# Finding the biaxial strain in the (100) plane at which TaNbRu6 (P4/mmm) reaches a target density

The density of TaNbRu6 (P4/mmm) should come to 12.882 g/cm³, within 0.020 g/cm³. Calculations in VASP 6.6.1 with PBEsol show at which biaxial strain in the (100) plane this happens. Runs are possible only at -1.5, -0.75, 0, +0.75 and +1.5 %.

The first try uses −1.5 % and yields 12.964 g/cm³.

Because stretching a crystal usually lowers its density, a value that is too high calls for a step toward −0.75 %. That run yields 12.870 g/cm³.

That is within the tolerance. The search ends after two runs.

By interpolation between the runs, exactly 12.882 g/cm³ would lie near −0.846 %.